We determine at what pressure the density of CrB (I4_1/amd) comes to 6.51 g/cm³ within a tolerance of 0.01 g/cm³. The calculations are carried out with PBEsol in Quantum ESPRESSO. The setup permits computations at 0, 5, 10 and 15 GPa, and no further settings are included in the series.

A first calculation at 10 GPa gives a value of 6.60 g/cm³. As the current result is too high and pressure raises the density, the search continues on the side this indicates, with 0 GPa. That run gives 6.41 g/cm³. Drawing a straight line through the two most recent results, we estimate that the target is reached near 5.3 GPa. We therefore run at 5 GPa, the closest available setting, and obtain 6.51 g/cm³. That is close enough to the target, so the search stops at this point, having taken three runs.